The aim is to find the pressure at which the lattice parameter a of MgF2 (rutile) reaches 4.59 Å, within 0.01 Å. Calculations with PBEsol in VASP are used to answer this. Calculations are available only at the settings 0, 2, 4 and 6 GPa.

The search begins at 0 GPa, where the result is 4.63 Å.

It is established that pressure usually shortens the lattice parameters. Since the value so far is too high, the search moved to 4 GPa, where the calculation gave 4.56 Å.

A straight line through the last two runs reaches the target at about 2.3 GPa. The nearest available setting is 2 GPa, which gives 4.59 Å.

This meets the target of 4.59 Å within the tolerance, and the search concludes after three runs.